## Finding a crystal with a given Debye temperature among crystals of three elements

Goal: a Debye temperature of 670.0 K (tolerance 20.0 K) among 15 crystals of three elements. Method: PET-MAD-S 1.6+D3(BJ) in UPET, one candidate per run. For every candidate, the mean atomic mass was known beforehand. It is listed below.

| candidate | mean atomic mass (u) |
|---|---|
| RbYF4 (R-3m) | 41.73 |
| Mg3Te2Se (I-4m2) | 67.85 |
| Al5AsN4 (I-4) | 26.59 |
| In2SbP (P-4m2) | 95.59 |
| SrTiO3 (cubic perovskite) | 36.70 |
| ScInN2 (R3m) | 46.95 |
| ZrSi3O8 (P2/m) | 25.29 |
| LuSc3N4 (P-43m) | 45.73 |
| CuAg3Br4 (P-43m) | 88.35 |
| ScNbF8 (Amm2) | 28.98 |
| Cd8TeSe7 (P3m1) | 98.73 |
| VAlC2 (R3m) | 25.49 |
| V2CdO6 (Fm-3m) | 34.48 |
| Y4As2Se3 (P-6m2) | 82.49 |
| NaLiSe (P4/nmm) | 36.30 |

Among crystals of three elements, earlier results indicate that a higher mean atomic mass usually comes with a lower Debye temperature. This tells me which candidate to try. Starting candidate: RbYF4, result 337.8 K. To bring the value up, I picked ZrSi3O8, with a lower mean atomic mass (25.29 u), and got 972.4 K. The two latest results, joined by a straight line, point to a mean atomic mass of roughly 33.12 u. I chose V2CdO6, whose mean atomic mass of 34.48 u is closest, and got 660.7 K. For V2CdO6 I obtained 660.7 K, which meets the target. In total I needed three runs.